At what biaxial strain in the (001) plane does the strain normal to the plane of SiGe3 (P-4m2) come to -2.36 %, within 0.20 %? To find out, we ran vdW-DF-cx calculations in VASP at several settings. The settings open to us are -3, -1.5, +1.5 and +3 %, and no runs are possible in between.

At -1.5 %, the first calculation yields 1.17 %.
Our current value is too high. Physics points the way here: a crystal that is stretched in a plane usually gets thinner across it. Following that, we moved to +1.5 % and obtained -1.19 %.
A straight line through the last two runs reaches the target at about +3.0 %. The nearest available setting is +3 %, and it gives -2.41 %.
The result is within the tolerance, which completes the search after three runs.